Finding the share of Ga replaced by Al that gives Ga4InSb5 (Cm) a chosen density

For Ga4InSb5 (Cm), the goal is a density of 5.063 g/cm³, with a tolerance of 0.050 g/cm³. The setting to vary is the share of Ga replaced by Al, and each run is a PET-OMat-S calculation in UPET 0.3.1. The available runs cover 0, 25, 62.5, 75 and 100 % and nothing in between.

The search opens at 0 %, where the result is 5.315 g/cm³. The search began at one boundary of the settings, where the value proved too high. Moving to the only side left, it tries 62.5 % and finds 4.738 g/cm³. A linear estimate from the last two results points to about 27 %. We run the nearest available setting, 25 %, and get 5.085 g/cm³. With the target reached within the tolerance, no further runs are needed. In total the search took three runs.

All of the runs discussed above are gathered here in the order they were performed.

```
share replaced (%)  density (g/cm³)
0                             5.315
62.5                          4.738
25                            5.085
```